**Candidates among crystals of four elements with a prescribed formation energy**

A crystal with a formation energy of -1.0887 eV/atom, to within 0.0500 eV/atom, is to be found among 11 crystals of four elements. Each candidate is calculated in turn with r2SCAN in the unnamed code. The following table lists the candidates together with their volume per atom, taken from earlier calculations.

| candidate | structure | volume per atom (Å³) |
|---|---|---|
| HfTi2Mo3N6 | P3m1 | 10.136 |
| AlGaIn2As4 | R3m | 25.583 |
| Al2InB3Sb6 | Cm | 24.537 |
| Ta6AlSiC4 | P-6m2 | 13.006 |
| Ga6In2As5N3 | Pm | 18.934 |
| KNaTa2S6 | P4/mmm | 22.465 |
| NbAlRhRu | P4mm | 14.541 |
| Al4As2PN | R3m | 18.947 |
| CdHg2Se2S | Cmc2_1 | 28.106 |
| K2RuMoO6 | P4/mmm | 11.848 |
| Si3GeN4O2 | P1 | 12.300 |

The choice was guided by earlier results for crystals of four elements, in which the formation energy is mostly higher where the volume per atom is larger.

The first candidate is CdHg2Se2S, and its formation energy comes out as -0.4223 eV/atom.

Since the value is too high, a candidate with a smaller volume per atom is chosen. KNaTa2S6 (22.465 Å³) gives -1.1168 eV/atom.

The target of -1.0887 eV/atom is matched within the tolerance by this crystal, and the search was closed after two runs.